### Mean nearest-neighbour distance as a selection criterion for crystals of space group P-3m1

This entry seeks a crystal with a mean nearest-neighbour distance of 2.338 Å, within 0.030 Å, among 10 crystals of space group P-3m1. Each candidate is calculated in turn with SevenNet-0, using SevenNet 0.13.0.

The mean atomic mass of each candidate is already known and is listed below.

```json
[
  {"candidate": "Na3I2Cl", "mean atomic mass (u)": 59.7},
  {"candidate": "Ti3SnPb2O9", "mean atomic mass (u)": 54.7},
  {"candidate": "Ba2CaHf3O9", "mean atomic mass (u)": 66.3},
  {"candidate": "PdPtTe2", "mean atomic mass (u)": 139.2},
  {"candidate": "GaMo4P2C", "mean atomic mass (u)": 65.9},
  {"candidate": "Mn3Co2Ni", "mean atomic mass (u)": 56.9},
  {"candidate": "CuIr", "mean atomic mass (u)": 127.9},
  {"candidate": "Ba3RuSn2O9", "mean atomic mass (u)": 59.6},
  {"candidate": "Ni3PtSi2", "mean atomic mass (u)": 71.2},
  {"candidate": "BaGa3Sn2", "mean atomic mass (u)": 97.3}
]
```

For crystals of space group P-3m1, earlier calculations indicate that the mean nearest-neighbour distance is mostly larger where the mean atomic mass is higher. The selection of candidates follows this trend.

1. The first calculation, for CuIr, yields 2.613 Å.
2. The result exceeds the target. The next candidate is therefore BaGa3Sn2, whose mean atomic mass is lower at 97.3 u, and it yields 3.022 Å.
3. With BaGa3Sn2, the search moves away from the target despite the rule of thumb, indicating that more than the mean atomic mass matters. With the result above the target, Ti3SnPb2O9 follows, having a mean atomic mass of 54.7 u, which is lower. Its result is 2.141 Å.
4. From the last two results, a linear estimate suggests a mean atomic mass of about 64.2 u. The remaining candidate nearest to this is GaMo4P2C (65.9 u), giving 2.348 Å.

The result falls within the tolerance of the target, so this is the crystal being sought.